We seek the strain along [111] under uniaxial stress at which BaSe (rock salt) has a volume per atom of 33.923 Å³, to within 0.020 Å³, and we use LDA+SOC in VASP 6.6.1 to find it. The setting must come from the list -3, -2, -1 and 0 %, as these are the only values at which a run is possible.

A first calculation at -3 % returns 33.811 Å³.

The value so far is too low. Since stretching a crystal usually gives it more volume, the next run moves to -2 %, which gives 33.919 Å³. This meets the target 33.923 Å³ within the tolerance and ends the search after two runs.